Using VASP 6.6.1 with LDA, I went through 14 crystals of two elements one at a time to find one with a density of 9.821 g/cm³, within 0.300 g/cm³.

Each candidate's mean atomic mass is already available. The list:

```
candidate,mean atomic mass (u)
DyY (CsCl type),125.70
AuSn4 (Ccce),134.36
WMo3 (P2/m),117.92
AgMo (WC type),101.91
Al7Ni3 (Im-3m),36.50
GaIn3 (Fm-3m),103.55
IrSi (P2_13),110.15
RuSi (P2_13),64.58
LaN2 (I4/mmm),55.64
ZrSi (Cmmm),59.65
Fe3Ge2 (P-6m2),62.56
ZnS (rock salt),48.72
SiP (R-3m),29.53
TaAl2 (Cmmm),78.30
```

For crystals of two elements, previous results show the density is mostly higher where the mean atomic mass is higher. We use this to pick the next candidate. The first run is for WMo3: 12.900 g/cm³. Too high. Going to a lower mean atomic mass, I picked TaAl2 (78.30 u), which gives 8.378 g/cm³. A straight line through the last two results puts the target at a mean atomic mass of about 90.94 u. Among the remaining candidates, AgMo comes nearest, at 101.91 u. It gives 10.914 g/cm³. Nothing found after three runs. The goal was 9.821 g/cm³, and the results point to a mean atomic mass somewhere between 78.30 u and 101.91 u. No candidate left to try sits in that range. The nearest value came from AgMo, with 10.914 g/cm³.